Here is how I searched 12 crystals of three elements for a maximum zone-centre phonon frequency without LO shift of 636 cm⁻¹, within 20 cm⁻¹. The runs used PBEsol in the unnamed code, one candidate at a time. These are the bulk moduli from earlier calculations, one per candidate.

| candidate | structure | bulk modulus (GPa) |
|---|---|---|
| V4C3O | Cmmm | 299.9 |
| Ga4As3P | Amm2 | 73.0 |
| Al2RhMo | P4/mmm | 193.3 |
| TaNbSi | Fmmm | 215.3 |
| MoGeO2 | R-3m | 159.6 |
| Tl3BiSe3 | R3m | 22.9 |
| WMoSi4 | Cmmm | 226.3 |
| NbV5C3 | P31m | 230.8 |
| Ga2In5As7 | R3m | 58.1 |
| In2Cu3Ag | P3m1 | 96.9 |
| WMo3N4 | P-3m1 | 390.1 |
| CaCuBi | half-Heusler | 54.8 |

Earlier results for crystals of three elements show that those with a higher bulk modulus mostly have a higher maximum zone-centre phonon frequency without LO shift. I used that to pick the next candidate. I started with Ga4As3P, which gave 340 cm⁻¹. That falls short. A crystal with a higher bulk modulus should help, so I ran NbV5C3, whose bulk modulus is 230.8 GPa. It gave 749 cm⁻¹. From the last two results, a linear estimate suggests a bulk modulus of about 187.2 GPa. So I ran Al2RhMo, whose bulk modulus of 193.3 GPa is closest. That gave 394 cm⁻¹. The last two results, on a straight line, call for a bulk modulus near 218.9 GPa. Among the remaining crystals, TaNbSi is closest with 215.3 GPa. Its result was 429 cm⁻¹. The result was below the target. So I went to a higher bulk modulus and chose WMoSi4 (226.3 GPa). That gave 443 cm⁻¹. I stopped the search after five runs. We were aiming at 636 cm⁻¹, and the crystal did not turn up. From the results and the search rule, its bulk modulus should be between 226.3 GPa and 230.8 GPa. There is no untried candidate in that range. The nearest result was for NbV5C3, at 749 cm⁻¹.